The density of states near the Fermi level of crystals that contain tin and a search for a target value

This part looks for a crystal among 12 crystals that contain tin whose density of states near the Fermi level is 0.530 states/eV per atom, with a tolerance of 0.010 states/eV per atom. Candidates are calculated one after the other with optB88-vdW, using VASP. The crystal structures used here had been relaxed beforehand with a different method, LDA. The following table gives the mean atomic mass of all candidates, which is known beforehand.

```json
[
  {"candidate": "HfSiSnC", "structure": "P3m1", "mean atomic mass (u)": 84.32},
  {"candidate": "AgAu2Sn", "structure": "P-6m2", "mean atomic mass (u)": 155.13},
  {"candidate": "SnGeSiC", "structure": "P3m1", "mean atomic mass (u)": 57.86},
  {"candidate": "SnPbSb2", "structure": "R3m", "mean atomic mass (u)": 142.36},
  {"candidate": "SnPbBi2", "structure": "R3m", "mean atomic mass (u)": 185.97},
  {"candidate": "Si3Ge4Sn", "structure": "P3m1", "mean atomic mass (u)": 61.69},
  {"candidate": "NiAuSn8", "structure": "C222", "mean atomic mass (u)": 120.53},
  {"candidate": "Si3Ge2Sn2C3", "structure": "R3m", "mean atomic mass (u)": 50.30},
  {"candidate": "Ge2Sn2Pb3C3", "structure": "R3m", "mean atomic mass (u)": 104.03},
  {"candidate": "SiSn2C", "structure": "R3m", "mean atomic mass (u)": 69.38},
  {"candidate": "Hf3Ge2Sn2C3", "structure": "R3m", "mean atomic mass (u)": 95.42},
  {"candidate": "Nb3Ge2Sn2C3", "structure": "R3m", "mean atomic mass (u)": 69.74}
]
```

Earlier results for crystals that contain tin show that those with a higher mean atomic mass mostly also have a higher density of states near the Fermi level. This was used to guide the choice of candidates. For the first candidate, SiSn2C, the calculated density of states near the Fermi level is 0.210 states/eV per atom. The result lies below the target, so SnPbSb2 is tried next, as its mean atomic mass is higher (142.36 u). It gives 0.524 states/eV per atom. This result is close enough to the target of 0.530 states/eV per atom, so the search ends with this crystal after two runs.